Goal: find which of 11 sheets that contain copper has an ionisation energy of 5.41 eV, within 0.04 eV. We calculate the ionisation energy one candidate at a time with PBEsol in VASP 6.6.1.

Below, the table gives each candidate with its mean nearest-neighbour distance from earlier calculations.

```
candidate,mean nearest-neighbour distance (Å)
Cu2MoS4,2.24
CuCl,2.34
CuSbBr4,2.69
CuTe2I,2.54
Cu2TeS4,2.34
CuBr,2.44
CuBiCl4,2.59
CuCl2,2.26
Cu2WS4,2.25
AlCuTe2,2.65
CuI,2.56
```

The choice follows a trend from earlier results: in sheets that contain copper, the mean nearest-neighbour distance and ionisation energy mostly move in opposite directions, so a larger mean nearest-neighbour distance points to a lower ionisation energy. We start with CuBr and get 5.22 eV. Since the value is too low, we try CuCl, which has a smaller mean nearest-neighbour distance (2.34 Å). Result: 5.40 eV. This crystal is the one the search looks for, so it stops here.